Searching crystals of space group P3m1 that contain selenium for a given longitudinal speed of sound

We search 12 crystals of space group P3m1 that contain selenium for a longitudinal speed of sound of 3.415 km/s, within 0.070 km/s. The calculations use PBE in VASP. One candidate is done at a time.

For each candidate the mean atomic mass is available in advance:

```json
[
  {"candidate": "ZnCd2SeS2", "mean atomic mass (u)": 72.22},
  {"candidate": "Hg4SeS3", "mean atomic mass (u)": 122.19},
  {"candidate": "Mg3TeSeS", "mean atomic mass (u)": 51.92},
  {"candidate": "Mg3HgSeS3", "mean atomic mass (u)": 56.08},
  {"candidate": "MgZnSe2", "mean atomic mass (u)": 61.91},
  {"candidate": "Mg6TeSe5", "mean atomic mass (u)": 55.69},
  {"candidate": "Zn3SeS2", "mean atomic mass (u)": 56.54},
  {"candidate": "Zn2Be2SeS3", "mean atomic mass (u)": 40.49},
  {"candidate": "Pb3TeSeS", "mean atomic mass (u)": 143.37},
  {"candidate": "Hg4TeSe2S", "mean atomic mass (u)": 140.00},
  {"candidate": "BeCd2Te2Se", "mean atomic mass (u)": 94.67},
  {"candidate": "Cd2TeSe", "mean atomic mass (u)": 107.85}
]
```

The choice rests on earlier results for crystals of space group P3m1 that contain selenium. In these, the longitudinal speed of sound mostly falls as the mean atomic mass rises.

The search begins with Zn3SeS2, whose longitudinal speed of sound is 4.896 km/s. Too high. Next comes a crystal with a higher mean atomic mass, Hg4SeS3 (122.19 u). Result: 3.042 km/s. Draw a straight line through the last two results. The target falls at a mean atomic mass of roughly 108.98 u. Next: Cd2TeSe, with 107.85 u. It gives 3.249 km/s. By a linear estimate the target lies at a mean atomic mass near 96.35 u. Among those left, BeCd2Te2Se is closest (94.67 u). Its result: 3.501 km/s. Summary of the search. Expected range of the mean atomic mass: 94.67 u to 107.85 u. Untried candidates in that range: none. Closest result: BeCd2Te2Se, with 3.501 km/s. The search ends without finding the wanted crystal.